We want the pressure at which the lattice parameter c of TaCo3 (R-3m) comes to 18.26 Å, give or take 0.01 Å, and we are finding it with PBEsol in GPAW. We can carry out the calculations at 0, 5, 10 and 15 GPa, and at no other settings.

First up is the run at 0 GPa, which gives 18.56 Å.

So far the result is too high. Since pressure usually shortens the lattice parameters, we moved to 10 GPa next, and that gave 18.35 Å.

The linear estimate from the two most recent runs is about 14.3 GPa, so we went to the nearest available setting, 15 GPa. That gives 18.26 Å.

With that inside the tolerance, we can stop. The search used three runs altogether.